**On the strain along [0001] under uniaxial stress required for a given density of Na2SrSnO4 (P-6m2)**

The question considered here is which strain along [0001] under uniaxial stress gives Na2SrSnO4 (P-6m2) a density of 4.000 g/cm³, to within 0.004 g/cm³. It is answered with PBE calculations carried out in GPAW. The set of settings at which calculations were possible is limited to -1.6, -0.8, 0, +0.8 and +1.6 %.

The starting point is 0 %, for which the calculation returns 3.981 g/cm³. The value obtained so far is too low. Since stretching a crystal usually lowers its density, the next run uses -1.6 %, which gives 4.022 g/cm³.

A straight line through the preceding two runs meets the target at approximately -0.74 %. Since -0.8 % is the nearest setting available, the calculation is made there, giving 4.001 g/cm³. The result is therefore within the tolerance, and the search concludes.